We want to find the uniaxial strain along z at which Ge (diamond) has a volume per atom of 23.80 Å³, to within 0.05 Å³. The calculations use PBE in the unnamed plane-wave code. Calculations can be done at -3, -1.5, -1, -0.5, 0, +0.5, +1, +1.5, +2, +2.5 and +3 % and at no other settings.

Our first calculation is at 0 %, and it gives 23.91 Å³. So far the result is too high. We know that stretching a crystal usually gives it more volume. That points us to -1.5 %, and this run gives 23.55 Å³. A linear estimate from the last two points puts the target near -0.46 %, so we run at -0.5 %, the closest setting, and get 23.79 Å³. This is within the tolerance, and no further runs are needed.

Here are all of these runs together, in the order in which we did them.

```
strain (%),volume per atom (Å³)
0,23.91
-1.5,23.55
-0.5,23.79
```